## Finding the biaxial strain in the (0001) plane that sets the volume per atom of Ga2Ge2Te5 (P-3m1)

The task is to find the biaxial strain in the (0001) plane at which Ga2Ge2Te5 (P-3m1) has a volume per atom of 25.23 Å³, within 0.05 Å³. Each trial is an LDA calculation in CP2K. The settings at which a run can be made are -2.4, -1.2, 0, +1.2 and +2.4 %, and none besides.

A first calculation at −1.2 % yields 25.53 Å³.

As the current value is too high and stretching a crystal usually gives it more volume, the search moves to −2.4 %. This gives 25.23 Å³.

This lies within the tolerance, so we are finished after two runs.